The volume per atom of 13 crystals that contain nickel is calculated one by one with SevenNet-l3i5 in SevenNet until one comes to 10.75 Å³ within 0.10 Å³. Each candidate with its known mean atomic mass:

| candidate | structure | mean atomic mass (u) |
|---|---|---|
| NiIrSi4 | R-3m | 60.5 |
| HfNiO3 | R-3 | 57.0 |
| Ta2Al8NiCu | P4/mmm | 58.3 |
| NiPdPt2 | Pmmm | 138.8 |
| Ni4Si3Ge3 | P-6m2 | 53.7 |
| Co2NiSn | P4/mmm | 73.8 |
| AlNiCu2 | Cmmm | 53.2 |
| La4Ni3O10 | I4/mmm | 52.5 |
| Ni2P | antifluorite | 49.5 |
| MnFe2Ni7Pd2 | Pmm2 | 65.9 |
| CoNiSi | Pnma | 48.6 |
| MnNi3 | Cu3Au type | 57.8 |
| NiCu4Ag3 | Cm | 79.6 |

The candidates are crystals that contain nickel. Earlier results for crystals that contain nickel indicate that a higher mean atomic mass mostly comes with a larger volume per atom, and this guides which candidate is tried.

First candidate: Ni4Si3Ge3, giving 13.91 Å³. Too high: the search moves to a lower mean atomic mass, choosing CoNiSi (48.6 u). The result is 10.74 Å³. This matches the target of 10.75 Å³ within the tolerance, so the crystal is the one looked for.